Which of 14 crystals that contain sodium has a band gap of 2.45 eV, within 0.20 eV? The band gap is calculated with vdW-DF-C09 in SIESTA 5.4.2, one candidate at a time. Earlier calculations give the mean nearest-neighbour distance of each candidate, listed in the table below.

| candidate | mean nearest-neighbour distance (Å) |
|---|---|
| Na2NbBiO6 (R3) | 2.064 |
| Na4AsBr (I4/mmm) | 3.030 |
| NaGaO2 (R-3m) | 2.121 |
| BaNa2SiSe4 (I-42m) | 2.566 |
| NaGaSe2 (R-3m) | 2.727 |
| NaLaTi2O6 (P4/mmm) | 2.082 |
| BaNa2SiS4 (I-42m) | 2.432 |
| NaCNO (R3m) | 1.520 |
| Na2O (Pn-3m) | 2.173 |
| NaSr2SiI (P4mm) | 2.993 |
| NaNbO3 (R3c) | 2.004 |
| BaNa2SiTe4 (I-42m) | 2.789 |
| KNaZn2F6 (Fm-3m) | 2.184 |
| NaNbO3 (cubic perovskite) | 2.143 |

In earlier results for crystals that contain sodium, crystals with a larger mean nearest-neighbour distance mostly show a smaller band gap. That is the rule used here to select candidates.

1. We start with NaCNO. Its band gap comes out as 4.43 eV.
2. That is too high, so the next candidate should have a larger mean nearest-neighbour distance: NaNbO3 (cubic perovskite), with 2.143 Å. It gives 1.50 eV.
3. A straight line through the last two results puts the target at a mean nearest-neighbour distance of about 1.941 Å. Among the candidates left, NaNbO3 (R3c) comes nearest (2.004 Å), and it gives 2.53 eV.

That is within the tolerance, so this crystal is the answer, found after three runs.